**Maximum zone-centre phonon frequency without LO shift of HfC (rock salt) as a function of biaxial strain in the (001) plane**

The maximum zone-centre phonon frequency without LO shift of HfC (rock salt) was to be brought to 496.62 cm⁻¹, within 4.00 cm⁻¹, by choice of the biaxial strain in the (001) plane. The runs used PBE in VASP. Runs were possible only at the following settings: -2.4, -1.6, -0.8 and 0 %.

The first run, at 0 %, gave 426.10 cm⁻¹. After the first run at an extreme setting gave a value that was too low, the search was limited to settings on one side. The result for -0.8 % was 449.40 cm⁻¹. A linear estimate from the last two runs put the target at about -2.42 %. The run was made at -2.4 %, the nearest available, and gave 497.80 cm⁻¹. That met the target of 496.62 cm⁻¹ within the tolerance, so the search stopped.

The table below records every run in the order in which it was carried out.

| strain (%) | max. phonon at Γ, no LO shift (cm⁻¹) |
|---|---|
| 0 | 426.10 |
| -0.8 | 449.40 |
| -2.4 | 497.80 |